We want the biaxial strain in its plane at which the film height of BiSbSe3 (single layer) reaches 6.770 Å, within 0.010 Å. PET-OMat-S calculations in UPET 0.3.1 answer this. We can run the calculation only at 0, +1, +2 and +3 %.

Run one uses 0 % and yields 6.937 Å. The first run used a setting at one end of the range and gave a value that is too high. Only settings on one side remain. The next run therefore uses +2 %, which gives 6.775 Å. Target met: +2 % yields 6.775 Å. This takes two runs.